We screened 12 crystals of space group P4/mmm that contain platinum for a formation energy of −0.5563 eV/atom, within 0.0300 eV/atom, by calculating one candidate at a time with PBEsol in GPAW.

The following table lists the candidates together with their volume per atom, taken from earlier calculations.

```
candidate  volume per atom (Å³)
Al5Pt                     15.65
Fe4Co3Pt                  11.70
Sc2V2CuPt                 15.98
LuGa2Pt                   17.36
LuIn2Pt                   20.25
Zr2AgPt                   18.79
Fe2PtOs                   12.86
Al3Pt                     15.39
Zr2NiPt                   17.03
ZnCdPt2                   15.26
FeNi6Pt                   11.19
Fe9Pd2Pt                  12.51
```

For crystals of space group P4/mmm that contain platinum, earlier results indicated that the formation energy was mostly lower when the volume per atom was larger. The choice of candidates followed this trend.

For Fe9Pd2Pt, calculated first, the formation energy came out as 0.0474 eV/atom. As the result was too high, Zr2AgPt followed, with a larger volume per atom of 18.79 Å³. It gave −0.4909 eV/atom. A linear estimate based on the last two results gave a volume per atom of about 19.55 Å³. The candidate LuIn2Pt, with 20.25 Å³, was closest and resulted in −0.5644 eV/atom. The search among crystals ended here, as this candidate matched the target within the tolerance.